The target is a transverse speed of sound of 4.534 km/s, with a tolerance of 0.100 km/s. There are 10 crystals of space group I4mm to choose from. We calculate them one at a time, with PBEsol in VASP 6.6.1.

Earlier calculations give the mean nearest-neighbour distance of each candidate. The table below lists these values.

\begin{tabular}{lr}
\hline
candidate & mean nearest-neighbour distance (Å) \\
\hline
TiAlAg & 2.74 \\
AlCu2Ag2 & 2.57 \\
ZrTiNbN3 & 2.13 \\
LaAlPbO4 & 2.09 \\
Hf2NbCN2 & 2.22 \\
TiAlCo & 2.48 \\
ScAlGaN3 & 2.03 \\
Zr2NbCN2 & 2.23 \\
Cs2TeBr5Cl & 2.92 \\
KNa3Mg4Sb4 & 3.02 \\
\hline
\end{tabular}

The mean nearest-neighbour distance is a good guide here. For crystals of space group I4mm, earlier results show that a larger mean nearest-neighbour distance mostly means a lower transverse speed of sound. We choose candidates with this in mind. Let us begin with KNa3Mg4Sb4. Its transverse speed of sound is 2.081 km/s. The result is below what we want. We turn to TiAlCo, which has a smaller mean nearest-neighbour distance of 2.48 Å. Its calculation gives 3.670 km/s. By a straight line through the last two points, the target lies near 2.19 Å in mean nearest-neighbour distance. Hf2NbCN2 (2.22 Å) is nearest and gives 3.877 km/s. The target is higher than this. We move to a crystal with a smaller mean nearest-neighbour distance. That is ScAlGaN3, at 2.03 Å. The result is 5.470 km/s. A straight line through the last two results puts the target at a mean nearest-neighbour distance of about 2.14 Å. Of the remaining candidates, ZrTiNbN3 comes nearest (2.13 Å), and it gives 4.718 km/s. After five runs, the search has not found the crystal it was looking for. The search rule and the results so far both point to a mean nearest-neighbour distance between 2.13 Å and 2.22 Å. We checked the remaining candidates against this range. None of them falls inside it. For comparison, the closest result was 4.718 km/s, for ZrTiNbN3.